**Searching crystals of space group R3 for a target band gap**

Goal of this workflow: among 14 crystals of space group R3, find one whose band gap is within 0.20 eV of 3.75 eV. The candidates are calculated one at a time in the unnamed code at the HSE06 level. The table below lists the mean atomic mass of each candidate, which is already known.

| candidate | mean atomic mass (u) |
|---|---|
| TiZn2PbO6 | 48.2 |
| Ru4Si3Ge | 70.1 |
| ZrTiZn2O6 | 36.6 |
| TiZn2GeO6 | 34.7 |
| Mg2GeSnO6 | 33.6 |
| ZnCdSn2O6 | 51.1 |
| Y3InO6 | 47.8 |
| Nb3V3CoRh | 74.2 |
| LiTaNbAgO6 | 48.5 |
| LiTa2AgO6 | 57.3 |
| Al3Co4Si | 43.1 |
| LiNb2AgO6 | 39.7 |
| Mg2GeSnS6 | 43.2 |
| Mg2HfGeSe6 | 77.4 |

Among crystals of space group R3, a higher mean atomic mass has mostly gone with a smaller band gap in earlier results, and the search uses this to choose candidates. To begin, we calculate Mg2GeSnS6 and obtain 2.08 eV. Since we fell short, the next choice is Mg2GeSnO6, with a lower mean atomic mass of 33.6 u. Its result is 5.12 eV. Going by a straight line through the last two points, the target should sit at a mean atomic mass of about 37.9 u. The best match still available is ZrTiZn2O6, with 36.6 u. Its result is 4.92 eV. Above target. Going to a higher mean atomic mass, we calculate Al3Co4Si (43.1 u) and get 0.00 eV. Drawing a straight line through the two latest results, we expect the target near a mean atomic mass of 38.1 u. The closest remaining candidate is LiNb2AgO6 (39.7 u), which gives 3.81 eV. That matches 3.75 eV within the tolerance, so this crystal is the one, found after five runs.